At which strain along [111] under uniaxial stress does the density of MnNi3 (Cu3Au type) reach 8.408 g/cm³, within 0.010 g/cm³? Calculations with PBE in VASP answer this. The available settings are -2, -1, 0, +1 and +2 %, and no other values can be run.

The search begins with a run at 0 %, which gives 8.461 g/cm³. It is known that stretching a crystal usually lowers its density. Since the value so far is too high, this points the search toward +2 %, and that setting gives 8.355 g/cm³. The linear estimate from the last two runs is about +1.0 %. The closest setting we can use is +1 %, and there the result is 8.409 g/cm³. The search is therefore complete after three runs, with the result within the tolerance.